Using WC in SIESTA 5.4.2, I searched for the thickness of a film with (100) faces that gives Zr5CN4 (C2/m) a density of states near the Fermi level of 0.332 states/eV per atom, within 0.006 states/eV per atom. I used structures that had been relaxed beforehand with PBEsol. I could only run the calculations at 4.7, 9.3, 14 and 18.7 Å.

The run at 14 Å comes first and gives 0.315 states/eV per atom. This is below the target, and one run does not show which way to move. A second run at 18.7 Å gives 0.312 states/eV per atom. The direction was wrong. At 9.3 Å, on the other side, I get 0.331 states/eV per atom. That is close enough to the target of 0.332 states/eV per atom, and the search ends here.